Here 12 crystals that contain calcium are screened for a refractive index at 589 nm of 1.5, with a tolerance of 0.1, by calculating one candidate after the other with r2SCAN in VASP. From earlier calculations, the band gap of each candidate is already known:

```
candidate	band gap (eV)
SrCaZr2O6 (P4/mmm)	3.877
CaF2 (fluorite)	7.981
CaAgAuSiS4 (C2)	1.132
CaMg2BiN (P4/mmm)	0.000
CaTa2Bi2O9 (I4/mmm)	2.624
CaMg2SbN (P4/mmm)	0.465
CaH2 (fluorite)	0.572
CaMg2AsN (P4/mmm)	0.400
Ca3SnO (Pm-3m)	0.153
Ca2Ag3AuSi2S8 (P2)	1.518
Ca4H7F (P-43m)	1.548
Ca3SiO (Pm-3m)	0.190
```

Since earlier results for crystals that contain calcium show that a larger band gap mostly comes with a lower refractive index at 589 nm, that relation is used to decide which candidate to try.

1. Ca4H7F was calculated first and gives a refractive index at 589 nm of 1.9.
2. That is too high, so the next candidate should have a band gap that is larger: CaTa2Bi2O9, with 2.624 eV. It gives 2.4.
3. For CaTa2Bi2O9 the value went the wrong way despite the rule of thumb, which shows that the band gap alone does not decide the outcome. Even so, the search goes on. As the result lies above the target, the search continues with SrCaZr2O6, where the band gap is larger at 3.877 eV, and obtains 2.1.
4. The result is too high, so a crystal whose band gap is larger comes next. That is CaF2 (7.981 eV), which gives 1.5.

This is the crystal we were looking for, so the search stops here.